## Crystals that contain calcium: picking a crystal with the desired maximum zone-centre phonon frequency without LO shift

Among 12 crystals that contain calcium, I looked for one with a maximum zone-centre phonon frequency without LO shift of 319.74 cm⁻¹ to within 10.00 cm⁻¹, running MACE-MPA-0 in MACE 0.3.16 on one candidate after the other. For each candidate, the bulk modulus from earlier calculations is as follows.

| candidate | bulk modulus (GPa) |
|---|---|
| CaLa2NbO6 (P2_1/c) | 127.85 |
| CaLaPO (R-3m) | 66.59 |
| CaLi4HgSn2 (R-3m) | 27.70 |
| CaZrSO2 (P4/mmm) | 77.18 |
| Ca2Bi2O5 (P2_1/c) | 44.69 |
| CaPbSb4O12 (P-31m) | 93.47 |
| CaAg2O2 (C2/c) | 36.97 |
| CaCoNiAs2 (I-4m2) | 72.72 |
| Ca2CdHgS4 (P3m1) | 40.19 |
| CaNb2PbO6 (P4/mmm) | 171.49 |
| CaTiO3 (cubic perovskite) | 180.22 |
| CaLa2HfO6 (P2_1/c) | 131.32 |

In earlier results for crystals that contain calcium, the bulk modulus and the maximum zone-centre phonon frequency without LO shift mostly rise together. A higher bulk modulus therefore points to a higher maximum zone-centre phonon frequency without LO shift, and that guides the choice.

I started with CaLaPO and got a maximum zone-centre phonon frequency without LO shift of 454.84 cm⁻¹. Too high. The next candidate is CaLi4HgSn2, whose bulk modulus is lower at 27.70 GPa, and it gives 317.72 cm⁻¹. The value is acceptably close to 319.74 cm⁻¹, which makes this crystal the answer.